The aim here is to find the biaxial strain in the (001) plane at which Zn2SeS (P-4m2) has a volume per atom of 20.612 Å³ to within 0.020 Å³. We address this with PBEsol in VASP. Runs are available at -1, 0, +1 and +2 % and at no other settings.

At 0 %, the starting point, the result is 20.776 Å³. The value so far is too high. Since stretching a crystal usually gives it more volume, the next run moved to -1 %, which gave 20.604 Å³. This is within the tolerance of the target value, so the search ends here after two runs.